For Ru (hcp), the pressure is sought at which the volume per atom comes to 13.09 Å³, within 0.01 Å³. Each run is a calculation with PBEsol in VASP. The set of settings at which calculations were possible is limited to 0, 2, 4 and 6 GPa.

The first calculation, at 0 GPa, gives 13.31 Å³. The search has so far produced a value that is too high. As pressure lowers the volume per atom, the next run is made at 4 GPa, which returns 13.17 Å³.

The last two results, joined by a straight line, indicate a setting of about 6.3 GPa. The next run uses the closest available value, 6 GPa, and gives 13.09 Å³. With 13.09 Å³ at 6 GPa, the target of 13.09 Å³ is reached within the tolerance after three runs in total.